For Be (hcp), the biaxial strain in the (0001) plane is sought at which the volume per atom comes to 7.87 Å³, with a tolerance of 0.02 Å³. Each run uses PBEsol as implemented in VASP. The available runs are restricted to the settings -0.8, 0, +0.8 and +1.6 %.

Starting at -0.8 %, the calculation returns 7.73 Å³.
It is known that stretching a crystal usually gives it more volume. With the present value too low, the appropriate next setting is +0.8 %, and it gives 7.98 Å³.
From the last two runs, a linear estimate puts the target at approximately +0.10 %. The next run is therefore at 0 %, the nearest setting available, and gives 7.86 Å³.
The value is within the tolerance of the target, so the search stops here, after three runs in total.

Listed in chronological order, the runs were as follows.

| strain (%) | volume per atom (Å³) |
|---|---|
| -0.8 | 7.73 |
| 0.8 | 7.98 |
| 0 | 7.86 |